I now ask what pressure brings the lattice parameter a of Li2FeOsN6 (R-3) to 5.119 Å, allowing a tolerance of 0.007 Å. To find out, I carried out a series of PBE calculations in VASP. Calculations are available only at the following settings: 0, 4, 8 and 16 GPa.

At 4 GPa, the starting point, the result is 5.151 Å. It is known that pressure usually shortens the lattice parameters. With the current value too high, this points me towards 16 GPa, where the result is 5.046 Å.

Drawing a straight line through the two most recent points, I expect the target at about 7.7 GPa. The nearest setting I can use is 8 GPa, giving 5.115 Å. That is close enough to 5.119 Å, and the search is complete.